We want the biaxial strain in the (10-10) plane at which Mn4HgPb (P-6m2) has a maximum atomic spin moment of 3.67 μB, with a tolerance of 0.01 μB. Each run is a PBEsol calculation in SIESTA. The available settings are -2.4, -1.2, 0, +1.2 and +2.4 %. Values between them cannot be run.

Run 1 is at +2.4 % and gives 3.71 μB. The result of the first run, made at the edge of the range of settings, was above the target. This leaves settings on one side only. Of these, 0 % is run next, with the result 3.61 μB. A straight line through the last two runs reaches the target at about +1.4 %. The nearest available setting is +1.2 %, and it gives 3.67 μB. No further runs are needed, because this value is within the tolerance. In total, the search took three runs.